The biaxial strain in the (001) plane at which In3As2P (Pmm2) reaches a given density

To find the biaxial strain in the (001) plane at which In3As2P (Pmm2) has a density of 5.046 g/cm³ (within 0.007 g/cm³), calculations were run with MACE-MPA-0 using MACE. Calculations exist at -2, -1, 0, +1 and +2 %. Settings in between were not run.

At 0 %, the first calculation gives 5.084 g/cm³. So far the value is too high. It is known that stretching a crystal usually lowers its density. This points to +2 % as the next setting, and the run there gives 5.018 g/cm³.

Drawing a straight line through the last two results puts the target near +1.2 %. The closest setting that can be used is +1 %, and it gives 5.049 g/cm³. That lies close enough to the target of 5.046 g/cm³, so no further runs are needed.